## Tuning the minimum direct gap of SnO (P4/nmm) by number of layers

At which number of layers does the minimum direct gap of SnO (P4/nmm) come to 1.74 eV, within 0.05 eV? Calculations with vdW-DF-C09 in SIESTA answer this. Runs are available only at the following settings: 1, 2, 3 and 4 layers.

The search starts at 1 layer, which gives 3.19 eV.

A first run at the edge of the range gave too high a value. There is nothing further out to try, so the search moves inward to 2 layers, which yields 2.16 eV.

Going the same way a bit further, the run at 3 layers gives 1.84 eV.

That moved in the right direction, though not far enough. The next run, at 4 layers, gives 1.71 eV.

The result lies within the tolerance, and the search is finished.